For Mn4Te3Se (P4mm), we search for the biaxial strain in the (001) plane that gives a density of 5.651 g/cm³ within 0.006 g/cm³. The calculations use rev-vdW-DF2 in VASP. Calculations are possible at -1, -0.5, 0, +0.5 and +1 % and at no intermediate or further settings.

At 0 %, the first run yields 5.687 g/cm³. The current result is too high. It is known that stretching a crystal usually lowers its density. The search accordingly steps to +1 %, where the value becomes 5.625 g/cm³. Drawing a straight line through the last two results, we expect the target at about +0.58 %. The nearest setting, +0.5 %, yields 5.655 g/cm³. The result meets the target within the tolerance, and the search stops after three runs.